# Search for a prescribed maximum zone-centre phonon frequency without LO shift among crystals of space group I-4m2 that contain oxygen

Which of 10 crystals of space group I-4m2 that contain oxygen has a maximum zone-centre phonon frequency without LO shift of 432 cm⁻¹, within 30 cm⁻¹? We calculate the maximum zone-centre phonon frequency without LO shift one candidate at a time with MACE-MPA-0 in MACE.

The table gives the known mean atomic mass of every candidate.

```
candidate   mean atomic mass (u)
LaNbSi2O8                   34.7
HfNbO4                      55.9
ZrSi2GeO8                   29.0
HfSi2GeO8                   36.3
Zr2TiSiO8                   32.2
TaNbGa2O8                   45.1
Na2LaNdO4                   49.1
LaNdAg2O4                   70.4
HfSi2PbO8                   47.5
HfTiSiGeO8                  37.9
```

For crystals of space group I-4m2 that contain oxygen, earlier results link a higher mean atomic mass mostly to a lower maximum zone-centre phonon frequency without LO shift. This guides the selection. For TaNbGa2O8, the first candidate, the maximum zone-centre phonon frequency without LO shift is 895 cm⁻¹. This is too high, so a crystal with a higher mean atomic mass follows: HfNbO4 (55.9 u), giving 452 cm⁻¹. This crystal fulfils the requirement, and the search is complete after two runs.